Among 9 crystals of space group P4/mmm, we seek one with a band gap of 3.653 eV within 0.080 eV. The band gap is calculated for one candidate at a time with vdW-DF-cx in SIESTA 5.4.2.

Earlier calculations provide the formation energy for every candidate, as summarised in the following table.

```
candidate  formation energy (eV/atom)
Ba2ZrPbO6                       −2.76
ZrTiGe2                         −0.62
Ba2TiPbO6                       −2.66
SrTi2PbO6                       −3.06
SrCaHf2O6                       −3.55
Ba2HfPbO6                       −2.79
AgBiTe2                          0.03
AlAgO2                          −1.47
KLaSn2O6                        −2.36
```

Within crystals of space group P4/mmm, a higher formation energy has mostly been found together with a smaller band gap in previous results, and this observation informs which candidate is examined next. The first candidate is Ba2HfPbO6, with a calculated band gap of 1.131 eV. The value lies below the target. The next candidate, SrCaHf2O6, has a lower formation energy of −3.55 eV/atom and gives 3.650 eV. The calculated value for SrCaHf2O6, 3.650 eV, fulfils the target of 3.653 eV, ending the search after two runs.